**Choice of a crystal with a prescribed shear modulus from crystals of two elements**

Which of 11 crystals of two elements comes to a shear modulus of 103 GPa, within 4 GPa? Calculations with r2SCAN in VASP, made one candidate at a time, answer this. Earlier calculations give the volume per atom for every candidate, as shown below.

| candidate | volume per atom (Å³) |
|---|---|
| SiPb3 (P-4m2) | 35.851 |
| AgPb (CsCl type) | 23.692 |
| RhPb (R-3m) | 19.719 |
| TiP (rock salt) | 15.470 |
| Si7C (I-42m) | 17.133 |
| NiO (R-3m) | 9.017 |
| YSe (zinc blende) | 32.377 |
| Ni4W (I4/m) | 11.382 |
| MnPt (P4/mmm) | 15.015 |
| TaC (zinc blende) | 13.979 |
| SiSn (rock salt) | 22.152 |

Among crystals of two elements, a larger volume per atom has mostly gone with a lower shear modulus in earlier results. This guided the choice of candidates.

I began with YSe, which gave 9 GPa. As the result was below the target, the next candidate needed a smaller volume per atom. Ni4W, with 11.382 Å³, gave 104 GPa. This crystal is the one that was sought, and the search ended after two runs.